We determine the biaxial strain in the (001) plane at which the maximum zone-centre phonon frequency without LO shift of ZrHfO4 (P-4m2) reaches 615 cm⁻¹, within 2 cm⁻¹, using PET-OMat-S calculations in UPET 0.3.1. Calculations are available only at -1, 0, +1 and +2 %.

At 0 %, the first calculation yields 640 cm⁻¹. The result lies above the target. To establish the direction, a second run at +2 % is needed, and it gives 614 cm⁻¹.

With this, the search for 615 cm⁻¹ is complete after two runs. An interpolation between the runs puts the setting for exactly 615 cm⁻¹ at about +1.92 %.